Which of 11 crystals of three elements has an effective hole mass of 0.431 mₑ within 0.060 mₑ? Candidates are calculated one at a time with PBE in CP2K 2026.2. Known band gaps of the candidates, from earlier calculations, are as follows.

```
candidate  structure  band gap (eV)
GeSnSe4          I-4           1.42
ZrSi5C6         P3m1           0.69
GaAl3As4        P3m1           0.96
SiGeS4           I-4           2.18
HfTi3O8         Cmmm           1.89
CsAlS2         Fd-3m           1.60
Li3PSe4        I-42m           1.79
Y2Te2S         P-6m2           0.74
TiCd2O4         Pbam           1.44
Li3InO2         R-3m           0.85
CdCO3           R-3c           2.60
```

Within crystals of three elements, earlier results link a larger band gap to a larger effective hole mass in most cases. The selection relies on this. The first candidate is Li3PSe4, with an effective hole mass of 1.034 mₑ. Since the value exceeds the target, GeSnSe4 is chosen next for its smaller band gap of 1.42 eV. Result: 0.505 mₑ. The last value is too high. Moving to a smaller band gap, the next candidate is GaAl3As4, with 0.96 eV. It gives 0.189 mₑ. Search closed without a match. The results so far and the search rule place the wanted crystal at a band gap between 0.96 eV and 1.42 eV. None of the untried candidates falls in that interval. Closest result: GeSnSe4, at 0.505 mₑ.